r2SCAN calculations in VASP, one candidate at a time, seek a mean nearest-neighbour distance of 1.99 Å (within 0.04 Å) among 11 crystals of space group R-3m. Each candidate's mean atomic mass is known beforehand and listed below.

\begin{tabular}{lr}
\hline
candidate & mean atomic mass (u) \\
\hline
CsLaS2 & 84 \\
Ge3Sn3N8 & 49 \\
Sc3AlCu2O8 & 30 \\
GaInP2 & 62 \\
TiSn3S8 & 55 \\
Sr3P2O8 & 35 \\
Li2Mn3GaO8 & 27 \\
Ta4WC5 & 97 \\
In2Ni3Cu3 & 75 \\
KCrO2 & 31 \\
GaInSb2 & 107 \\
\hline
\end{tabular}

For crystals of space group R-3m, earlier results link a higher mean atomic mass mostly to a larger mean nearest-neighbour distance. The search uses this to choose candidates. For TiSn3S8, the first candidate, the mean nearest-neighbour distance is 2.51 Å. To bring the value down, Li2Mn3GaO8 with a lower mean atomic mass (27 u) is calculated next: 1.92 Å. By a straight line through the last two results, the target lies at a mean atomic mass of about 30 u. Sc3AlCu2O8 (30 u) is nearest and yields 1.96 Å. This crystal meets the target 1.99 Å within the tolerance and ends the search after three runs.